We sought the crystal among 11 crystals of space group Immm that contain nitrogen whose density is 7.36 g/cm³, within 0.10 g/cm³. The density was calculated for one candidate at a time with PET-OMat-S in UPET. For all candidates, the mean atomic mass is known in advance, as listed below.

```
candidate   mean atomic mass (u)
Zr3CN2                        52
Sc2Al2InN5                    33
HfTi2N3                       53
ZrTi2V2N5                     36
ScGa2N3                       38
Hf2TiV2N5                     58
ScIn2N3                       53
Ga4InN5                       46
Y2Sc3N5                       38
ScAl2N3                       23
YIn2N3                        60
```

For crystals of space group Immm that contain nitrogen, earlier results indicate that the density is mostly higher where the mean atomic mass is higher. The choice of candidates follows this trend. The first candidate was Y2Sc3N5, with a density of 4.94 g/cm³. With the result below the target, we turned to HfTi2N3, whose mean atomic mass of 53 u is higher. It yielded 8.41 g/cm³. A linear estimate from the last two results places the target near a mean atomic mass of 48 u. The closest remaining candidate is Ga4InN5 (46 u), which gave 7.34 g/cm³. It is therefore the crystal that was looked for. The search required three runs.